The biaxial strain in the (001) plane is sought at which the maximum zone-centre phonon frequency without LO shift of SiGe (zinc blende) reaches 416.4 cm⁻¹, within 0.6 cm⁻¹. This is answered by calculations with r2SCAN in the unnamed code. No settings other than -1, -0.5, 0, +0.5 and +1 % can be used for the runs.

The starting point is 0 %. There, 414.7 cm⁻¹ is found.

Too low a value is obtained. One run does not show the direction. A second run is therefore made at -0.5 %, with 417.9 cm⁻¹.

Between -0.5 % and 0 %, no further settings are available. The target of 416.4 cm⁻¹ falls between their results, but neither is within the tolerance. The closer value, 417.9 cm⁻¹, is given by -0.5 %. By a straight line between the two results, the target would be reached at about -0.27 %.